Using PBEsol in GPAW 26.7.0, we calculate the density of 8 crystals of space group P4/mbm that contain gallium one by one until we find a value within 0.2 g/cm³ of 8.5 g/cm³.

Each candidate's mean atomic mass is known beforehand and appears in the table below.

| candidate | mean atomic mass (u) |
|---|---|
| Hf3Ga2 | 135 |
| Ga5W2 | 102 |
| Nb3Ga2 | 84 |
| Ta3Ga2 | 136 |
| Zr3Ga2 | 83 |
| Li2Ga5 | 52 |
| V2Ga5 | 64 |
| Mn2Ga5 | 65 |

For crystals of space group P4/mbm that contain gallium, previous results indicate that the density mostly rises with the mean atomic mass: a higher mean atomic mass tends to mean a higher density. The choice of candidate follows this trend.

First up is Zr3Ga2, with a calculated density of 7.1 g/cm³.

Too low. We move to a crystal with a higher mean atomic mass, namely Ga5W2 (102 u), which gives 10.7 g/cm³.

The last two results, joined by a straight line, indicate a mean atomic mass of about 90 u. The next candidate is therefore Nb3Ga2, whose mean atomic mass of 84 u is closest, and the calculation gives 8.4 g/cm³.

This is close enough to the target, and the search among the candidates ends here after three runs.